Our task is to find, among 13 crystals that contain nitrogen, a crystal with an effective hole mass of 0.235 mₑ, within 0.050 mₑ. Each candidate gets its own LDA calculation in CP2K. The geometry comes from another method: we relax each crystal structure with PBE before computing anything else. We know the band gap of every candidate from earlier calculations. The table shows them.

| candidate | structure | band gap (eV) |
|---|---|---|
| Al5Ga2InN8 | P-42m | 2.42 |
| Sc4AlGaN6 | C2 | 0.66 |
| Y4AlInN6 | Pmmm | 0.85 |
| Ga3InN4 | Cm | 0.82 |
| Y5InN6 | C2/m | 0.61 |
| Al2GaBN4 | P3m1 | 3.46 |
| Sc2AlIn2BN6 | Cm | 1.30 |
| ScGa2BN4 | Pm | 2.24 |
| ScAl2InN4 | P3m1 | 1.64 |
| Cu3Ag3N2 | P-4m2 | 0.50 |
| YAlN2 | P3m1 | 1.72 |
| Mg2SiGeN4 | Pc | 3.23 |
| SiGe5N8 | R-3m | 1.96 |

We lean on a trend from earlier results. In crystals that contain nitrogen, the ones with a larger band gap mostly show a larger effective hole mass, and that tells us where to look.

1. We begin with Sc4AlGaN6 and get 0.472 mₑ.
2. That is too high, so we pick a crystal with a smaller band gap: Cu3Ag3N2, at 0.50 eV, which gives 0.259 mₑ.

This crystal fits 0.235 mₑ, and the search ends here after two runs.